## Films that contain sulfur with a specified electron affinity

Problem: which of 9 films that contain sulfur has an electron affinity of 2.853 eV within 0.050 eV? The electron affinity is calculated one candidate at a time with HSE06@PBE in GPAW. Structures: relaxed with PBEsol prior to these calculations. Values of band gap for the candidates, from earlier calculations:

| candidate | crystal structure | film | band gap (eV) |
|---|---|---|---|
| CdS2(001) | Pa-3 | 6.3 Å | 2.20 |
| Zn5Se3S2(110) | – | 10 Å, S at the surface | 2.83 |
| MgZn3S4(11-20) | P3m1 | 3.8 Å | 4.36 |
| SnSeS(110) | – | 8 Å, S at the surface | 1.48 |
| BaSnS2(010) | P2_1/c | 12.0 Å | 2.41 |
| Al2CS(11-20) | P3m1 | 6.9 Å | 2.43 |
| CdHgS2(11-20) | R3m | 6.2 Å | 2.16 |
| ZnCd2SeS2(100) | Imm2 | 6.1 Å | 2.79 |
| Pb3C3S2O7(010) | – | 8 Å, S at the surface | 3.28 |

For films that contain sulfur, earlier results indicate that the electron affinity is mostly smaller where the band gap is larger. The search uses this as a guide. Starting with Pb3C3S2O7(010), the calculated electron affinity is 3.002 eV. The result exceeds the target. The next candidate has a larger band gap: MgZn3S4(11-20) (4.36 eV), giving 2.883 eV. This is the crystal sought. The search is complete after two runs.